Among 9 crystals that contain phosphorus, we look for one with a minimum direct gap of 0.68 eV within 0.10 eV. The minimum direct gap is calculated for one candidate at a time with PBE+D3 in PySCF. Structure relaxation had been done separately with PBEsol. The table gives the known mean atomic mass for every candidate.

| candidate | structure | mean atomic mass (u) |
|---|---|---|
| AlCuAs2P2 | C2 | 50.39 |
| InP | zinc blende | 72.90 |
| Al2Ga3InP6 | P3m1 | 46.98 |
| AlP | zinc blende | 28.98 |
| AlInP2 | P-4m2 | 50.94 |
| InP | wurtzite | 72.90 |
| GaIn3P4 | P-43m | 67.26 |
| GaP | zinc blende | 50.35 |
| BP | zinc blende | 20.89 |

Earlier results for crystals that contain phosphorus show that those with a higher mean atomic mass mostly have a smaller minimum direct gap. This guides the choice among the candidates. For GaP, the first candidate, the minimum direct gap is 1.81 eV. This result is too high, so the next candidate should have a higher mean atomic mass. It is GaIn3P4, with a mean atomic mass of 67.26 u, and gives 0.82 eV. The result is above the target. A higher mean atomic mass is chosen next: InP (zinc blende), with 72.90 u, which gives 0.64 eV. This crystal meets the target within the tolerance. The search is complete.